Choosing the biaxial strain in the (001) plane that gives CdF2 (fluorite) a target minimum direct gap

The biaxial strain in the (001) plane is varied until the minimum direct gap of CdF2 (fluorite) lies within 0.006 eV of 3.417 eV. The minimum direct gap is obtained with PBE in SIESTA. Only the settings 0, +0.75, +1.5 and +2.25 % are available for calculation.

Starting at +1.5 %, the result is 3.459 eV.

The value lies too high. To find which way to go, the next run is at +0.75 %, and it gives 3.500 eV.

Drawing a straight line through the last two runs gives about +2.27 %. At +2.25 %, the nearest available setting, the result is 3.417 eV.

This is within the tolerance. The search is complete.